# Target density within crystals that contain silicon

This search goes through 14 crystals that contain silicon looking for a density of 4.260 g/cm³ (tolerance 0.100 g/cm³). Each candidate is calculated on its own, using r2SCAN in VASP 6.6.1. The candidates with their known mean atomic mass:

```
candidate	mean atomic mass (u)
Mg3ZnSi2Ge2O12 (P1)	26.59
LaYSi2O7 (C2/c)	36.00
ZrRu6Si6 (P6/mmm)	66.63
SiSn (Pnnm)	73.40
SiO2 (P6_3/mmc)	20.03
Ni4Si5Ge3 (P-43m)	49.42
Ti2WSi6 (C222)	49.79
Mg3SiO (Imma)	23.40
SnGeSiC (Pmn2_1)	57.86
MgSiGeSnN4 (Cm)	37.47
Si5PbN8 (R-3m)	32.83
Ti5NiPd2Si8 (Pm)	45.97
NiPdRu2Si8 (P2/m)	49.33
Si2GeSnO8 (Immm)	31.29
```

Earlier work on crystals that contain silicon suggests a rule of thumb: where the mean atomic mass is higher, the density is mostly higher too. We follow it here. Ni4Si5Ge3 goes first and gives 5.910 g/cm³. The last result is above the target, so the search moves to a lower mean atomic mass. Si2GeSnO8, with 31.29 u, gives 5.627 g/cm³. Too high, so we chose Mg3SiO, with a lower mean atomic mass of 23.40 u. It gives 2.668 g/cm³. Going by a linear estimate, the target sits at a mean atomic mass of about 27.64 u. We ran Mg3ZnSi2Ge2O12 (26.59 u), the closest left, and got 4.182 g/cm³. That settles it: this is the crystal we were looking for.